# Identification of a crystal with a specified maximum zone-centre phonon frequency without LO shift among crystals of four elements

A maximum zone-centre phonon frequency without LO shift of 425.1 cm⁻¹, within 7.0 cm⁻¹, is to be found among 10 crystals of four elements. Calculations with PET-MAD-S 1.6+D3(BJ) in UPET are carried out for one candidate at a time. The mean atomic mass of each candidate is already known and is listed in the table below.

```
candidate            mean atomic mass (u)
TiSnSe3S (P3m1)                        73
W2MoSeS5 (Cm)                          78
ZrTiPt2Si2 (Pmn2_1)                    98
Cu2WSe2S2 (Fmm2)                       76
Mg2GeSnN4 (Pc)                         37
MgHg4Se4S (Imm2)                      117
ZrSnSe3S (Cm)                          80
LiAuIBr (P3m1)                        103
Ca2SnPbF8 (P4mm)                       47
ZrSn3Se4S4 (P3m1)                      74
```

The choice is guided by a trend seen in earlier results for crystals of four elements: among them, a higher mean atomic mass mostly goes with a lower maximum zone-centre phonon frequency without LO shift.

1. A value of 436.4 cm⁻¹ results for Cu2WSe2S2, the first candidate.
2. Since the value exceeds the target, a candidate with a higher mean atomic mass is chosen, namely W2MoSeS5 (78 u). The calculation yields 423.8 cm⁻¹.

The result lies within the tolerance of the target, so this is the crystal that was looked for, and the search is concluded after two runs.